I looked for a crystal among 8 crystals of space group P-62m that contain lead with an elastic constant C13 of 75.9 GPa within 3.0 GPa, calculating one candidate at a time with PET-OMat-S in UPET. The formation energy for each candidate, from earlier calculations:

| candidate | formation energy (eV/atom) |
|---|---|
| ThPtPb | -0.769 |
| LiMg10Pb | -0.021 |
| Li6CoPb2 | -0.013 |
| ThIrPb | -0.614 |
| Mg10InPb | -0.027 |
| ThNiPb | -0.369 |
| ThCoPb | -0.259 |
| Mg10ZnPb | -0.006 |

For crystals of space group P-62m that contain lead, earlier results show a lower elastic constant C13 mostly in those with a higher formation energy. The search follows this.

The first candidate is Mg10InPb, with an elastic constant C13 of 25.2 GPa. Since the value is too low, the next choice is ThIrPb, whose formation energy is lower at -0.614 eV/atom. The result is 92.9 GPa. Since the value is too high, the next choice is ThNiPb, whose formation energy is higher at -0.369 eV/atom. The result is 74.5 GPa. So this crystal is the one that was wanted, and no further candidates need to be checked.